# Matching a wanted band gap across crystals of three elements

This workflow searches 12 crystals of three elements for one whose band gap equals 1.07 eV to within 0.10 eV, calculating candidates one after another with PBEsol+U in Quantum ESPRESSO 7.5. A prior relaxation with PBEsol provided the crystal structures on which these calculations are based.

For all candidates the mean atomic mass is known in advance, as the following table shows.

```
candidate	mean atomic mass (u)
SrTiO3 (R3m)	36.70
TiSiO4 (Fmmm)	23.32
SnSiO4 (Cmmm)	35.13
Zn2TeS (P-4m2)	72.60
CdRh2O4 (spinel)	54.60
Hg5SeS4 (R3m)	121.02
PbTiO3 (cubic perovskite)	60.61
ZnRh2O4 (spinel)	47.89
PbTiO3 (R3m)	60.61
HfTiO4 (I4_1md)	48.39
TiGeO4 (P6_3)	30.75
TaVO5 (P2/m)	44.56
```

Among crystals of three elements, earlier results show that those with a higher mean atomic mass mostly have a smaller band gap. This guides the choice of the next candidate.

The first calculation, for SrTiO3, yields 2.18 eV.

With the last result too high, PbTiO3 (cubic perovskite) is chosen next for its higher mean atomic mass of 60.61 u. Its calculation gives 1.98 eV.

Since the result lies above the target, a crystal with a higher mean atomic mass is taken next: Zn2TeS, at 72.60 u, which gives 0.98 eV.

The result matches the target of 1.07 eV within the tolerance, so the search stops with this crystal.